Screening crystals of space group Fm-3m for a target density

Among 12 crystals of space group Fm-3m, which one has a density equal to 6.3 g/cm³, to within 0.3 g/cm³? We answer this by calculating the density of candidates in turn, using r2SCAN in VASP 6.6.1.

The mean atomic mass of each candidate is already known and is given in the table below.

```
candidate  mean atomic mass (u)
Sr2ZrPbO6                  57.0
Ba2ZnReO6                  62.2
Ba2MnWO6                   60.9
LaI3                      129.9
In3Au                     135.4
Ta3Nb                     158.9
WMoO6                      47.0
K2AgBiCl6                  60.8
K2SiF6                     24.5
Ca3Ga                      47.5
K2YAgBr6                   75.4
Rb2MnF6                    37.8
```

Earlier results for crystals of space group Fm-3m show that those with a higher mean atomic mass mostly have a higher density. We use this to guide the choice.

The first candidate is Rb2MnF6, whose density comes out at 3.7 g/cm³.

The result is below the target. The next candidate should have a higher mean atomic mass, and K2YAgBr6, at 75.4 u, gives 3.6 g/cm³.

Contrary to the rule of thumb, K2YAgBr6 takes us further from the target. Clearly the mean atomic mass does not settle the matter alone, and we continue. Since the value is too low, we choose LaI3, with a higher mean atomic mass of 129.9 u, and obtain 6.2 g/cm³.

That matches the target of 6.3 g/cm³, so this crystal is the one sought.